Screening silicon-doped crystals that contain oxygen for a target substitution energy

Which of 11 silicon-doped crystals that contain oxygen has a substitution energy of 3.17 eV, to within 0.20 eV? We calculate the substitution energy for one candidate at a time, using r2SCAN+rVV10 in the unnamed plane-wave code.

Earlier calculations provide the following values of the change in volume per atom for the candidates.

| candidate | crystal structure | defect | change in volume (%) |
|---|---|---|---|
| PbTiO3 | P4mm | Si-doped, cell of 40 atoms | 1.17 |
| InCuO2 | R-3m | Si-doped, cell of 28 atoms | -4.04 |
| ScAlGaInO6 | R3 | Si-doped, cell of 40 atoms | 0.13 |
| Ca2SnO4 | Pbam | Si-doped, cell of 28 atoms | -3.80 |
| BaO2 | I4/mmm | Si-doped, cell of 24 atoms | 6.73 |
| SrTiO3 | cubic perovskite | Si-doped, cell of 40 atoms | 4.84 |
| GaBO3 | R-3c | Si-doped, cell of 40 atoms | 3.36 |
| LaYAl2O6 | R32 | Si-doped, cell of 40 atoms | -0.87 |
| Ga4CdO7 | C2/c | Si-doped, cell of 24 atoms | -0.27 |
| Al2PbO4 | Ama2 | Si-doped, cell of 42 atoms | -0.58 |
| Li2GeO3 | Cmc2_1 | Si-doped, cell of 36 atoms | -1.25 |

Among silicon-doped crystals that contain oxygen, a larger change in volume per atom has mostly gone with a higher substitution energy in earlier results, and this helps us decide what to try next.

The first candidate is Si-doped InCuO2. Its substitution energy comes out as -1.18 eV. Since the value is too low, we look for a larger change in volume per atom. Si-doped Al2PbO4 has -0.58 %, and its result is 2.01 eV. Fitting a straight line to the last two results, we expect the target near a change in volume per atom of 0.68 %. We try Si-doped PbTiO3, the nearest remaining candidate at 1.17 %, and get 0.90 eV. This time the rule of thumb fails: Si-doped PbTiO3 is further from the target than before. So change in volume per atom is not all that counts, and we keep going. Since the value is too low, we look for a larger change in volume per atom. Si-doped GaBO3 has 3.36 %, and its result is 3.29 eV. That is close enough to the target of 3.17 eV, so the search ends with this crystal.